Problem: at which share of Te replaced by S does the mean nearest-neighbour distance of ZnTe (wurtzite) reach 2.6398 Å, to within 0.0200 Å? We answer this with Stillinger-Weber calculations in LAMMPS. Keep in mind that calculations are available only at 0, 16.7, 66.7, 83.3 and 100 %, so the answer has to be one of these settings.

A first run at 83.3 % gives 2.3792 Å. The result falls short of the target. A second point is needed to see the trend, and at 66.7 % we find 2.4144 Å. Since the last step helped but did not reach the target, we push on to 16.7 % and get 2.5224 Å.

Continuing in the same direction to 0 %, we find 2.6418 Å. That is within the tolerance, which ends the search after four runs. An interpolation between the calculated points puts the exact value of 2.6398 Å at roughly 0.3 %.

The table below lists all runs described above, in the order in which they were made.

| share replaced (%) | mean nearest-neighbour distance (Å) |
|---|---|
| 83.3 | 2.3792 |
| 66.7 | 2.4144 |
| 16.7 | 2.5224 |
| 0 | 2.6418 |